## Matching a target density within crystals of space group P4mm

The task is to find, among 11 crystals of space group P4mm, one with a density of 4.035 g/cm³ ± 0.400 g/cm³. The candidates are calculated one after another with PBE in GPAW. The mean atomic mass of each candidate is known beforehand. The values are:

```
candidate    mean atomic mass (u)
KLiHI                       43.49
Na2Al2SiPb                  55.87
VAlCoCu                     50.10
KNaHI                       47.50
TaInCoRu                   113.94
BaTiO3                      46.64
MnFe2Co                     56.39
InAg2SbO5                   59.15
FeNiPtMo                   101.39
Zr3Ti3In2C2                 67.09
KTiO3                       26.99
```

Earlier results for crystals of space group P4mm show that those with a higher mean atomic mass mostly have a higher density. This guides the choice of candidates.

1. The first candidate is TaInCoRu. Its density comes out as 12.043 g/cm³.
2. Since the value exceeds the target, we turn to a crystal with a lower mean atomic mass, Na2Al2SiPb (55.87 u). Its result is 3.888 g/cm³.

This matches the target of 4.035 g/cm³ within the tolerance. The crystal sought has been found.